Which of these 10 crystals of four elements has a formation energy of -2.7696 eV/atom, to within 0.1000 eV/atom? We find out by calculating candidates one after another with r2SCAN in VASP. Here is the mean nearest-neighbour distance of each candidate, taken from earlier calculations:

| candidate | mean nearest-neighbour distance (Å) |
|---|---|
| Sc2MnFeO6 (R-3) | 1.960 |
| Sr2CrSnO6 (Fm-3m) | 2.103 |
| Al5InSbAs5 (Pm) | 2.491 |
| Ga3In2SbAs4 (I-4m2) | 2.547 |
| ZrNbW2C4 (C2/m) | 2.179 |
| Nb2PtIrW4 (Pm) | 2.581 |
| Li2HgSiSe4 (I-42m) | 2.393 |
| La2Lu2N3F3 (Pm) | 2.304 |
| KLaRu2O6 (Imm2) | 2.080 |
| MgTiGaIr (F-43m) | 2.686 |

For crystals of four elements, earlier results point to a trend: the mean nearest-neighbour distance and the formation energy mostly rise together. So a larger mean nearest-neighbour distance suggests a higher formation energy, and we pick accordingly.

Starting with KLaRu2O6, we get a formation energy of -1.9638 eV/atom. Above target, so on to Sc2MnFeO6, where the mean nearest-neighbour distance is smaller (1.960 Å). It gives -2.7483 eV/atom. So this is the one, and the search ends here.